Ge (diamond): the share of Ge replaced by Si required for a specified density

The question addressed here was at which share of Ge replaced by Si the density of Ge (diamond) would equal 2.3 g/cm³ to within 0.1 g/cm³. It was answered with CHGNet 0.3.0 calculations in the chgnet package. The grid of settings comprised 0, 12.5, 50, 75 and 100 % only.

The search began at 12.5 %, where the value was 4.8 g/cm³. The result exceeded the target. With only one point available, the direction of change was unknown, and a further run at 0 % gave 5.1 g/cm³. The change was in the wrong direction. Moving to the other side, to 75 %, gave 3.1 g/cm³. The value had moved towards the target without reaching it, so the search continued in the same direction at 100 %, giving 2.3 g/cm³. This was within the tolerance, and the search ended.